Searching among crystals of space group Cmme for a prescribed effective electron mass

There are 8 crystals of space group Cmme to choose from, and the aim is an effective electron mass of 0.280 mₑ, within 0.010 mₑ. Each candidate's effective electron mass is computed separately at the PBEsol level in VASP.

The band gap of every candidate is already known from previous calculations. The values are as follows.

| candidate | band gap (eV) |
|---|---|
| AgAuO | 0.4 |
| Li3AuSe2 | 1.3 |
| LiCuO | 1.0 |
| NaLi3Se2 | 1.6 |
| Li3AgSe2 | 1.1 |
| YSc2InN4 | 0.6 |
| LiAuO | 1.1 |
| NaAuO | 1.6 |

Which candidate to try is decided with reference to crystals of space group Cmme, for which earlier work shows that a larger band gap is mostly accompanied by a larger effective electron mass.

1. The first candidate is LiAuO, whose effective electron mass comes out at 0.477 mₑ.
2. This is too high, so a crystal with a smaller band gap is taken next: YSc2InN4, whose band gap is 0.6 eV. It gives 0.250 mₑ.
3. As the result falls short of the target, the next candidate should have a larger band gap. LiCuO, with 1.0 eV, yields 0.472 mₑ.

No crystal meeting the target of 0.280 mₑ was found. On the basis of the results and of the rule by which candidates were chosen, its band gap ought to lie between 0.6 eV and 1.0 eV. None of the untried candidates falls there, and the closest result, that of YSc2InN4, was 0.250 mₑ.